# Finding the share of Br replaced by S that gives TiBr4 (C2/c) a desired maximum gap near the Fermi level

Here the question is at which share of Br replaced by S the maximum gap near the Fermi level of TiBr4 (C2/c) comes to 1.04 eV (within 0.04 eV). Calculations with LDA in GPAW 26.7.0 provide the answer. Before the calculations reported here, each structure was relaxed with PBE+D3(BJ). Runs are available at 0, 4.17, 6.25 and 12.5 % and at no other settings.

A first run at 6.25 % returns 0.93 eV. This is too low. We needed a second point to see which direction helps and chose 12.5 %, which gives 0.55 eV. Following a straight line through the two most recent runs, we expect the target around 4.4 %. At 4.17 %, the nearest available setting, we obtain 1.03 eV. The result falls within the tolerance, so this setting is the one we keep.